A crystal with a volume per atom of 12.349 Å³, within 0.200 Å³, was sought among 15 crystals that contain oxygen. The volume per atom was calculated for one candidate after another with WC in SIESTA 5.4.2. Known values of the mean atomic mass for all candidates are listed below.

| candidate | structure | mean atomic mass (u) |
|---|---|---|
| LuScO3 | I4/mcm | 53.58 |
| SrHfO3 | P4/mbm | 62.82 |
| CdTiO3 | R-3 | 41.65 |
| CrW2MoO12 | Pmm2 | 44.23 |
| Sr2ZnWO6 | P2_1/c | 52.05 |
| Ba3HfTi2O9 | P-3m1 | 55.35 |
| Sr3P2O8 | R-3m | 34.83 |
| BaZr2SnO6 | Amm2 | 53.45 |
| BaLi2O2 | I4_1/amd | 36.64 |
| TaAlO4 | C2/m | 45.32 |
| LaFeAsO | P4/nmm | 71.42 |
| Mg2TiSiO6 | Cm | 22.06 |
| SrCrO3 | cubic perovskite | 37.52 |
| Na2TiWO6 | P4/mmm | 37.37 |
| NbCuO3 | R-3c | 40.89 |

Earlier results for crystals that contain oxygen show that those with a higher mean atomic mass mostly have a larger volume per atom, and this was used to guide the choice of candidates. The first candidate taken was Na2TiWO6, and its volume per atom came out as 11.560 Å³. To bring the result up, CdTiO3 was taken next, as its mean atomic mass of 41.65 u is higher. It gave 11.802 Å³. A straight line through the last two results puts the target at a mean atomic mass of about 51.32 u. Of the candidates left, Sr2ZnWO6 comes nearest (52.05 u), and it gave 12.487 Å³. The target of 12.349 Å³ is met within the tolerance, so this crystal is the one that was sought.